Pressure as a handle on the lattice parameter b of Al3B5N8 (Pmm2)

For Al3B5N8 (Pmm2), we want the pressure that gives a lattice parameter b of 5.925 Å within 0.030 Å. Calculations with rev-vdW-DF2 in Quantum ESPRESSO settle this. We can run the calculations at 0, 1.5, 3, 4.5 and 6 GPa, and at no other settings.

The search begins with a run at 0 GPa, which gives 6.296 Å.

The value so far is too high. Since pressure usually shortens the lattice parameters, the next run uses 1.5 GPa, which gives 6.075 Å.

From the last two runs, a linear estimate places the target at about 2.5 GPa. At 3 GPa, the nearest available setting, we obtain 5.912 Å.

That is within the tolerance, which ends the search after three runs.